Which of 10 crystals that contain phosphorus has a minimum optical phonon frequency of 141 cm⁻¹, within 3 cm⁻¹? The minimum optical phonon frequency is calculated with PBEsol in CP2K 2026.2, one candidate at a time. Earlier calculations provide these bulk moduli for the candidates:

```
candidate             bulk modulus (GPa)
ScAlP2 (P4/mmm)                    99.45
Al4As3P (P-43m)                    72.36
In2Ni3PBr (R3m)                    85.74
SnPbPCl (R3m)                      42.82
TaNbPC (P-6m2)                    188.92
BaPd2GeP (P4mm)                    83.83
LiZnPTe4 (I-4)                     22.29
Al2AsP (R3m)                       75.85
NbWAsP3 (Cm)                      171.64
NbFeP (half-Heusler)              226.50
```

For crystals that contain phosphorus, earlier results show bulk modulus and minimum optical phonon frequency mostly rising together. A higher bulk modulus therefore points to a higher minimum optical phonon frequency.

1. The first run, on SnPbPCl, yields 70 cm⁻¹.
2. Below the target. Next is In2Ni3PBr, whose bulk modulus is higher at 85.74 GPa, giving 87 cm⁻¹.
3. A linear estimate gives a bulk modulus of about 222.07 GPa for the target. Among those left, NbFeP with 226.50 GPa is closest, and its value is 296 cm⁻¹.
4. Linear estimate: a bulk modulus of about 122.11 GPa. Nearest remaining candidate: ScAlP2, at 99.45 GPa, giving 71 cm⁻¹.
5. A higher bulk modulus should raise the result, so NbWAsP3 (171.64 GPa) follows and gives 140 cm⁻¹.

The search ends here. This crystal meets the target of 141 cm⁻¹.